Among 16 sheets that contain sulfur, a crystal with an electron affinity of 4.919 eV, within 0.060 eV, was sought. The electron affinity was calculated for one candidate at a time with optB86b-vdW in VASP 6.6.1. Structural relaxation was carried out beforehand with PBE+D3(BJ).

Values of the band gap from earlier calculations are collected below for all candidates.

| candidate | form | band gap (eV) |
|---|---|---|
| MoS2 | parallel, S over S | 1.54 |
| WMoS4 | single layer | 1.80 |
| Zr2HfS6 | single layer | 1.10 |
| GaS | 2 layers | 2.09 |
| WMo2S6 | single layer | 1.73 |
| InS | 3 layers | 1.17 |
| ZrS2 | single layer | 1.08 |
| Bi4Te2Se3S | 2 layers | 0.40 |
| SnS2 | 3 layers | 1.42 |
| HfS2 | 5 layers | 0.98 |
| MgAu2SiS4 | 2 layers | 1.75 |
| ZrHfSe2S2 | single layer | 0.45 |
| ZrHfS4 | 2 layers | 1.02 |
| MoTeS | 2 layers | 0.92 |
| MoSeS | single layer | 1.68 |
| Hf2TiS6 | 2 layers | 0.49 |

Within sheets that contain sulfur, earlier results link a larger band gap to a smaller electron affinity in most cases. The candidates were chosen on this basis.

First, Hf2TiS6 was calculated. The result is 5.765 eV. The value lies above the target. InS, whose band gap is larger at 1.17 eV, was calculated next and gives 4.957 eV. This crystal meets the criterion, and the search stops here.